The task is to find the biaxial strain in its plane at which the band gap of GaS (single layer) reaches 1.950 eV, within 0.050 eV. PBEsol calculations in FLEUR MaX-R8.1 provide the answer. We relax all structures with PBE before these calculations. We can run calculations only at 0, +1.5, +3 and +4.5 %.

The search begins at 0 %, which gives 2.330 eV.

The search opens at the extreme end of the range, and the result there is too high. That leaves settings on one side only. We run +3 % next and obtain 1.655 eV.

From the last two runs, a linear estimate gives about +1.7 %. The closest setting is +1.5 %, and it gives 1.982 eV.

The result lies within the tolerance, which ends the search after three runs.